The goal is a crystal with a band gap of 4.3 eV. A deviation of up to 0.1 eV is accepted. There are 10 crystals that contain magnesium to choose from. We calculate them one by one with HSE06@PBE in GPAW 26.7.0. The geometries come from an earlier relaxation with PBEsol. Each candidate is listed below with its known mean atomic mass.

| candidate | structure | mean atomic mass (u) |
|---|---|---|
| Mg3Al2Si3N8 | Pm | 20.20 |
| MgGa2O4 | R3m | 32.54 |
| MgGa2In2CdO8 | Cm | 45.27 |
| CsNaMgSe2 | P-4m2 | 67.63 |
| Mg2Zn3CdO6 | P31m | 37.76 |
| MgGeO2 | P2_1/m | 32.23 |
| Mg3ZnGe4O12 | C2 | 31.04 |
| MgSO4 | Pnma | 20.06 |
| Mg2ZnTe3 | I-4m2 | 82.80 |
| MgCdS2 | R3m | 50.21 |

In earlier results for crystals that contain magnesium, the mean atomic mass and the band gap mostly move in opposite directions. A higher mean atomic mass thus points to a smaller band gap. This guides the choice.

MgSO4 is calculated first. It gives 7.8 eV.

Since the result is too high, CsNaMgSe2 comes next. Its mean atomic mass of 67.63 u is higher. The calculation gives 2.3 eV.

A linear estimate from the last two results points to a mean atomic mass near 50.33 u. The closest remaining candidate is MgCdS2 (50.21 u). Its result is 2.9 eV.

Since the result is too low, MgGa2O4 comes next. Its mean atomic mass of 32.54 u is lower. The calculation gives 4.3 eV.

This crystal meets the target of 4.3 eV. No more candidates need testing.